### Finding the strain along [1-100] under uniaxial stress at which GaAlAs2 (R3m) attains a chosen mean nearest-neighbour distance

The aim here is to find at which strain along [1-100] under uniaxial stress the mean nearest-neighbour distance of GaAlAs2 (R3m) comes to 2.4425 Å, within 0.0020 Å. I answer this with PBE+D3(BJ) calculations in VASP. Calculations can be carried out only at the following settings: -3, -1.5, 0, +1.5 and +3 %.

I started the search at -3 %, which gave 2.4306 Å. It is known that stretching a crystal usually moves its atoms apart. As my value so far was too low, I moved to 0 %, where the calculation gave 2.4558 Å. A straight line through the last two runs reaches the target at about -1.6 %. The nearest available setting is -1.5 %, which gave 2.4432 Å. This is close enough to 2.4425 Å to fall within the tolerance, so no further runs were needed.